Crystals that contain scandium: locating a crystal by its effective hole mass

Among 9 crystals that contain scandium, I searched for an effective hole mass of 0.628 mₑ within 0.030 mₑ, running r2SCAN in VASP for one candidate at a time.

The band gap of each candidate is known from earlier calculations:

```
candidate	structure	band gap (eV)
Sc4GaN5	R-3m	0.747
ScAlBi2O6	P4/mmm	1.266
ScInAu2S4	P222_1	1.379
ScAl2InSe6	Cm	1.325
Sc6AlInN8	P2	1.139
Y3Sc4N7	Cm	0.470
YScIn2N4	R3m	1.520
ScInS2	R3m	0.527
YSc5In2N8	R3m	1.014
```

Previous results for crystals that contain scandium say that a larger band gap mostly means a larger effective hole mass, at least within this group. The search relies on that. Starting with ScAlBi2O6, the effective hole mass comes out as 1.443 mₑ. Too high, so next a crystal with a smaller band gap: Y3Sc4N7 (0.470 eV), which gives 0.369 mₑ. A straight line through the last two results puts the target at a band gap of about 0.662 eV. The closest remaining candidate is Sc4GaN5 (0.747 eV), which gives 0.642 mₑ. That is close enough to 0.628 mₑ to be within the tolerance, so this crystal is the one sought.